At what biaxial strain in the (001) plane does the strain normal to the plane of WO3 (P4/ncc) reach 0.924 %, to within 0.070 %? Calculations with r2SCAN in VASP 6.6.1 answer the question. Only certain settings are open to the calculations here, namely -2, -1, +1 and +2 %.

We begin at -1 %, which yields 0.410 %. So far the value is too low. Since a crystal that is stretched in a plane usually gets thinner across it, the next setting to try is -2 %, which gives 0.925 %. That is within the tolerance, so the search stops here.